### Screening crystals that contain gallium by Young's modulus: a guide for beginners

In this example we have 15 crystals that contain gallium and want to find one whose Young's modulus is 101.68 GPa, within 5.00 GPa. The Young's modulus is calculated for one candidate at a time, using PET-MAD-S 1.6 in UPET 0.3.1. Earlier calculations have already provided the mean nearest-neighbour distance for every candidate, as shown in the table below.

| candidate | structure | mean nearest-neighbour distance (Å) |
|---|---|---|
| V2GaC | R-3m | 2.1865 |
| Al4Ga3As6P | Cm | 2.4316 |
| Al2GaSbAs2 | P3m1 | 2.4926 |
| Ga4GeSb2Se | I-42m | 2.5122 |
| Sc5GaN6 | P-6m2 | 2.1176 |
| GaIn4Sb5 | Cm | 2.7622 |
| GaIn6P7 | R3m | 2.5109 |
| Al2Ga2Sb3As | P3m1 | 2.5842 |
| Ga5SbAs4 | Cm | 2.4723 |
| Al3Ga3Sb2As2P2 | Pc | 2.4367 |
| Ga2InSbAsP | Pmn2_1 | 2.4788 |
| Ga6SbPS4 | C2/m | 2.5317 |
| AlGa4As2P3 | R3m | 2.3829 |
| GaIn4BAs3P3 | Cm | 2.3325 |
| Ga5InP6 | P3m1 | 2.3696 |

A helpful pattern comes from earlier results for crystals that contain gallium: when the mean nearest-neighbour distance is larger, the Young's modulus is mostly lower. We use this to decide where to look. A first calculation for Ga6SbPS4 gives 42.25 GPa. Since the result is too low, the next candidate should have a smaller mean nearest-neighbour distance. Ga5InP6, at 2.3696 Å, gives 113.24 GPa. From a linear estimate based on the last two results, the target lies at a mean nearest-neighbour distance of about 2.3960 Å. Among those left, AlGa4As2P3 is nearest (2.3829 Å) and gives 111.72 GPa. This is too high, so we next try a crystal with a larger mean nearest-neighbour distance: Al4Ga3As6P, whose mean nearest-neighbour distance is 2.4316 Å. It gives 102.41 GPa. So this is the crystal we were looking for, with a result close enough to 101.68 GPa. The search took four runs.